Which of the 12 crystals of three elements reaches a band gap of 0.95 eV, within 0.20 eV? We answer this by calculating candidates one at a time with r2SCAN+D4 in VASP. We did not relax the structures with the same method. They had been relaxed with PBE before these calculations. The following table lists the mean atomic mass of each candidate, known before the search.

| candidate | structure | mean atomic mass (u) |
|---|---|---|
| GaInP2 | R3m | 62 |
| Mg3ZnO4 | P3m1 | 25 |
| Cs3Na2Cl5 | P4/mmm | 62 |
| Cd2SeS | R3m | 84 |
| K3Au3Sb2 | R-3m | 119 |
| Cd2HgTe3 | I-4m2 | 135 |
| Cs3Rb2Cl5 | P4/mmm | 75 |
| Cd3TeSe2 | P3m1 | 104 |
| GaInSb2 | R3m | 107 |
| La4Bi2O3 | P-6m2 | 114 |
| InAlSb2 | R3m | 96 |
| La4N2O3 | P-6m2 | 70 |

A useful guide comes from earlier results for crystals of three elements: where the mean atomic mass is higher, the band gap is mostly smaller.

For the first candidate, InAlSb2, the result is 0.64 eV. This falls short of the target. A candidate with a lower mean atomic mass is needed, and Cd2SeS, with a mean atomic mass of 84 u, gives 1.06 eV. This is within the tolerance, so this crystal is the one sought.